For LaSi (Pnma), find the pressure that gives a change in volume per atom of −1.208 %, to within 0.200 %. You compute each setting with PBEsol in VASP 6.6.1. Only the settings 1, 2, 3 and 4 GPa are available for runs.

The first run, at 3 GPa, gives −3.744 %. That is too low, and one run does not show which way to go, so the second run uses 4 GPa. It gives −4.864 %.

A straight line through the two latest points meets the target at roughly 0.7 GPa. At 1 GPa, the nearest setting, the result is −1.327 %. That meets the target within the tolerance. The search ends here, after three runs.